Among 11 crystals that contain phosphorus, one is to be found whose Young's modulus equals 37.6 GPa within a tolerance of 6.0 GPa. The candidates are calculated one after another, with MACE-MPA-0+D3(BJ) in MACE.

The following values of the volume per atom are available from earlier calculations.

| candidate | volume per atom (Å³) |
|---|---|
| BaSrP4O12 (P2/m) | 11.310 |
| GaAlP2 (P-4m2) | 20.221 |
| NaCaIn3P4 (P-43m) | 26.158 |
| In5SbAs2P2 (I-4m2) | 28.638 |
| Mg3AsP (Cmme) | 21.914 |
| B4P3N (P-43m) | 10.178 |
| Al3As2P (Imm2) | 21.832 |
| Ga4Sb2AsP (Pm) | 24.918 |
| Al4InSb4P (I-4) | 27.608 |
| Al2Ga2Sb3P (Pm) | 26.507 |
| SrHgPBr (Pmm2) | 30.537 |

The selection is guided by earlier results for crystals that contain phosphorus, in which a larger volume per atom mostly accompanies a lower Young's modulus.

1. For BaSrP4O12, taken first, the Young's modulus comes out as 194.5 GPa.
2. A value above the target calls for a crystal with a larger volume per atom. The choice falls on In5SbAs2P2 (28.638 Å³), which yields 57.2 GPa.
3. This is too high, so a crystal with a larger volume per atom is taken next: SrHgPBr, whose volume per atom is 30.537 Å³. It gives 40.1 GPa.

The search is concluded here, as this crystal gives the required value.